## Searching crystals that contain potassium for a target band gap

The aim is to find a crystal among 9 crystals that contain potassium whose band gap is 6.8 eV, accurate to 0.1 eV. Candidates are run one at a time with WC in Quantum ESPRESSO. Structures were not relaxed in these runs but taken from a prior relaxation with PBEsol.

For every candidate, the mean atomic mass is known in advance and is listed below.

| candidate | mean atomic mass (u) |
|---|---|
| KTcO4 (I4_1/a) | 33.3 |
| K2AgAuO4 (P-1) | 55.9 |
| KNi2Se2 (I4/mmm) | 62.9 |
| CsKAgBiI6 (F-43m) | 125.0 |
| KHF2 (R-3m) | 19.5 |
| Rb2KVF6 (Fm-3m) | 37.5 |
| KNaGa2Te4 (I422) | 89.0 |
| KSnF3 (cubic perovskite) | 43.0 |
| K4ZnP2 (R-3m) | 40.5 |

Among crystals that contain potassium, a higher mean atomic mass has mostly gone with a smaller band gap in earlier results. We use this to choose the next candidate.

1. For K2AgAuO4, the first candidate, the calculated band gap is 0.3 eV.
2. Since the value is too low, a crystal with a lower mean atomic mass comes next. That is KHF2, at 19.5 u, and it yields 6.9 eV.

This is the crystal in question, found after two runs.